Which of 9 films that contain palladium has a work function of 5.25 eV, within 0.06 eV? To answer this, we calculate the work function of one candidate after another with PBEsol in GPAW. Earlier calculations provide the mean nearest-neighbour distance for every candidate. These values are collected below.

```
candidate        crystal structure                    film  mean nearest-neighbour distance (Å)
BaPd2As2(100)               I4/mmm                   6.7 Å                                2.647
PdRuSiGe(100)                 P2_1                   9.6 Å                                2.464
ZnAl4Pd(11-20)                R-3m                   4.2 Å                                2.517
PdTeSe(11-20)                 P3m1                   9.7 Å                                2.505
Y2Pd2Pb(100)                P4/mbm                   3.9 Å                                2.800
CuPd3(100)                  I4/mmm                   3.8 Å                                2.591
Zn2PdPt(010)                  Cmcm                   8.1 Å                                2.597
ZnAl2HgPd2(110)                  –  8 Å, Hg at the surface                                2.531
Ni3Pd2(001)                      –  9 Å, Pd at the surface                                2.448
```

Earlier results for films that contain palladium show that those with a larger mean nearest-neighbour distance mostly have a smaller work function. This guides the choice of the next candidate.

For BaPd2As2(100), the first candidate, the work function is found to be 3.72 eV. This is too low, so a crystal with a smaller mean nearest-neighbour distance is taken next: Ni3Pd2(001), with a mean nearest-neighbour distance of 2.448 Å. It gives 5.23 eV. The value is within the tolerance of the target, and this crystal is the one sought.